Finding the pressure that gives CaS (rock salt) the wanted band gap

This search looks for the pressure that gives CaS (rock salt) a band gap of 2.136 eV, within 0.010 eV. All runs use PBE+D3 in GPAW. Only a fixed set of settings is available for runs, namely 0, 1.5, 3 and 6 GPa.

We start at 0 GPa and get 2.361 eV. With the first run at one end of the range and its value too high, the remaining choices all lie on one side. Running 3 GPa gives 2.249 eV. A linear estimate from the last two runs gives about 6.0 GPa. The nearest setting we can use is 6 GPa, and it gives 2.142 eV. This falls inside the tolerance, so the search is finished.